**Finding the strain along [010] under uniaxial stress that gives HfSnO4 (Cmmm) the required band gap**

We want the strain along [010] under uniaxial stress at which HfSnO4 (Cmmm) has a band gap of 2.15 eV, to within 0.01 eV. The runs below use PBEsol in GPAW with local orbitals. For this question, the choice is limited to -2, -1, 0, +1 and +2 %, since those are the only settings at which runs are possible.

The first run, at 0 %, gives 2.10 eV. This falls short of the target, but the direction of change is not yet known. A run at +1 % gives 2.07 eV. Fitting a straight line to the last two runs gives about -1.7 %. The nearest available setting, -2 %, yields 2.14 eV. That meets the target within the tolerance, which ends the search after three runs.

The runs described above are listed here in the order in which they were carried out.

```
strain (%)  band gap (eV)
0                    2.10
1                    2.07
-2                   2.14
```